At which share of Ir replaced by Co does IrMo (Pmma) have a volume per atom of 12.433 Å³, within 0.100 Å³? The calculations below, done with PBEsol in VASP, answer this. The available settings for runs are 0, 37.5, 62.5, 75 and 100 %, and no others.

The first setting is 75 %. The result is 13.077 Å³.

Too high. One point does not tell which way to move, so the next run is at 100 % and gives 12.469 Å³.

That is close enough to 12.433 Å³, so no further runs are needed.